## Finding the biaxial strain in the (001) plane that gives a target volume per atom for HfO2 (P2_1/c)

Target: volume per atom of HfO2 (P2_1/c) equal to 11.52 Å³ within 0.02 Å³, varying biaxial strain in the (001) plane. Method r2SCAN, code VASP. The setting can only take the values -1.2, 0, +1.2 and +2.4 %.

A first run at 0 % yields 11.38 Å³.
Current result: too low. Stretching a crystal usually gives it more volume, so the correction points one way, and +2.4 % is the next run. It gives 11.69 Å³.
A straight line through the last two runs hits the target at about +1.1 %. The nearest available setting is +1.2 %, which gives 11.53 Å³.
The target was 11.52 Å³, and this result is within the tolerance, which ends the search.